Problem: at which biaxial strain in the (001) plane does the strain normal to the plane of Ge2SnO6 (C2) reach −0.670 %, within 0.100 %? We answer this with PET-OMat-S calculations in UPET. Calculations are available only at the following settings: -2.4, -1.2, +1.2 and +2.4 %.

Starting at +2.4 %, the calculation yields −1.247 %. The value so far is too low. Because a crystal that is stretched in a plane usually gets thinner across it, the next setting should lie on the side this indicates, so we try −1.2 %. It gives 0.625 %. The linear estimate from the last two runs is about +1.3 %. Taking the nearest setting, +1.2 %, we find −0.639 %. Since this result is within the tolerance of the target, no further run is needed.

The table below lists every run described above, in the order in which it was made.

| strain (%) | normal strain (%) |
|---|---|
| 2.4 | −1.247 |
| −1.2 | 0.625 |
| 1.2 | −0.639 |